The volume per atom of Zn5HgSe2S4 (Cm) is to be brought to 22.577 Å³, within 0.020 Å³, by choosing the biaxial strain in the (001) plane. The calculations use the unnamed code with PBE. Calculations can be done at 0, +0.5, +1 and +1.5 % and at no other setting.

At 0 %, the first run gives 22.254 Å³. It is known that stretching a crystal usually gives it more volume. With the current value too low, the search continues at +1 %, which yields 22.563 Å³. With this value the target of 22.577 Å³ is met, and no further run is needed.